The aim of this part of the work was to locate the pressure for which the Fermi velocity of AlIn (R-3m) equals 13.9 ×10⁵ m/s within a tolerance of 0.1 ×10⁵ m/s. The calculations were carried out with PBE in Elk. Structural relaxation had been carried out separately with PBEsol before the properties were computed. Since runs are possible only at 0, 2, 4 and 8 GPa, the answer is restricted to these values.

Starting at 2 GPa, we obtain 13.7 ×10⁵ m/s. The result lies below the target. Because one run alone does not indicate the direction of change, we carried out a second calculation at 8 GPa, which yields 14.3 ×10⁵ m/s.

The straight line defined by the last two results crosses the target at approximately 4.0 GPa, so the next run was made at 4 GPa, the nearest available setting. It yields 13.9 ×10⁵ m/s. This is close enough to the target of 13.9 ×10⁵ m/s to fall within the tolerance, which ended the search.

A complete record of the runs discussed above is given in the table that follows, in the order of their execution.

| pressure (GPa) | mean Fermi velocity (×10⁵ m/s) |
|---|---|
| 2 | 13.7 |
| 8 | 14.3 |
| 4 | 13.9 |